This search looks for the strain along [100] under uniaxial stress that brings the density of YbSi (Cmcm) to 7.384 g/cm³, with a tolerance of 0.005 g/cm³, using r2SCAN+D3(BJ) calculations run in VASP. The available settings for this search are -0.8, 0, +0.8 and +1.6 %, so the answer has to be taken from these alone.

At -0.8 %, the starting point, the result is 7.475 g/cm³. With the value too high, the choice of the next setting follows from the fact that stretching a crystal usually lowers its density. Accordingly, 0 % is tried next, and it yields 7.445 g/cm³.

From a straight line through the latest two values, the target falls at roughly +1.63 %. Running the nearest setting, +1.6 %, gives 7.383 g/cm³. This lies within the tolerance, which completes the search.